Selecting from crystals of space group R-3c by minimum direct gap

A minimum direct gap of 0.83 eV, within 0.20 eV, is sought among 12 crystals of space group R-3c, calculating the candidates one by one with LDA (VWN) in FLEUR MaX-R8.1. The calculations start from structures relaxed earlier with PBE.

The table gives the known mean atomic mass of each candidate.

| candidate | mean atomic mass (u) |
|---|---|
| In2O3 | 56 |
| LaAlO3 | 43 |
| Al2O3 | 20 |
| LiBiO3 | 53 |
| LiNbO3 | 30 |
| LaRhO3 | 58 |
| LiTaO3 | 47 |
| Y2O3 | 45 |
| GaF3 | 32 |
| AlF3 | 21 |
| TeO3 | 44 |
| InF3 | 43 |

Earlier results for crystals of space group R-3c show that those with a higher mean atomic mass mostly have a smaller minimum direct gap. The choice of candidate follows this rule.

For Y2O3, the first candidate, the minimum direct gap comes out as 4.46 eV.

Since the result lies above the target, the next candidate should have a higher mean atomic mass. The choice is LaRhO3 (58 u), giving 0.70 eV.

The crystal sought is thus found, its value meeting the target of 0.83 eV within the tolerance.